Here's the question. At what biaxial strain in the (100) plane does the volume per atom of HfO2 (P4_2/nmc) reach 10.651 Å³, within 0.030 Å³? We answer it with PBEsol calculations in VASP. Runs are possible at -2.4, -1.2, 0, +1.2 and +2.4 %. That's the full list.

The first run is at 0 %, and it gives 10.791 Å³. Right now we are too high. Here is the physics: stretching a crystal usually gives it more volume. That points to −1.2 %. The result is 10.634 Å³. That is close enough to 10.651 Å³. The search is done after two runs. For exactly 10.651 Å³, interpolation between the runs gives about −1.07 %.